Calculations with r2SCAN, run in the unnamed plane-wave code, were set up to find the biaxial strain in the (010) plane at which the volume per atom of MgSiO3 (P2_1/c) reached 10.29 Å³, give or take 0.02 Å³. Only a fixed set of settings was available for the simulations: -1.6, -0.8, 0, +0.8 and +1.6 %.

At 0 %, the starting point, the result was 10.38 Å³.

The value so far was too high. Since stretching a crystal usually gives it more volume, the next run used -1.6 %, which gave 10.18 Å³.

A linear estimate from the last two runs put the target near -0.72 %, so the run was made at -0.8 %, the closest setting available. It gave 10.28 Å³.

That was close enough to 10.29 Å³, and the search ended after three runs.

The table that follows records all the runs in the order they took place.

```
strain (%)  volume per atom (Å³)
0                          10.38
-1.6                       10.18
-0.8                       10.28
```